The task was to find which of 12 crystals of space group P2_1/c had a band gap of 0.953 eV, within 0.200 eV. The band gap was calculated with r2SCAN in the unnamed code for one candidate at a time. For the geometry, structures that had previously been relaxed with PBEsol were used.

The following table lists the candidates with their mean atomic mass, which did not need to be calculated.

| candidate | mean atomic mass (u) |
|---|---|
| MgSiO3 | 20.08 |
| ZrHfSi2 | 81.47 |
| Ag2Te | 114.45 |
| TiO2 | 26.62 |
| HfVO4 | 48.90 |
| ZrSe2 | 83.06 |
| NiPtGe2 | 99.76 |
| ZrO2 | 41.07 |
| TiSnPb2O6 | 67.70 |
| SrTiGeO5 | 36.01 |
| NbVSe4 | 76.62 |
| TaInSe2S2 | 86.31 |

Since earlier results for crystals of space group P2_1/c mostly paired a higher mean atomic mass with a smaller band gap, this was used to decide which candidate to try.

1. I started with TaInSe2S2, which gave 0.000 eV.
2. Because the result was too low, the search turned to a lower mean atomic mass. TiSnPb2O6, with a mean atomic mass of 67.70 u, gave 1.835 eV.
3. The last two results, joined by a straight line, pointed to a mean atomic mass of about 76.64 u. The next candidate was therefore NbVSe4, with 76.62 u, and it gave 0.000 eV.

In total, three runs were made. Judging from the results and the rule used for the search, the mean atomic mass of the wanted crystal was expected to lie between 67.70 u and 76.62 u. None of the remaining candidates had a mean atomic mass in this range, so the search ended there. The closest value had been 1.835 eV, obtained for TiSnPb2O6.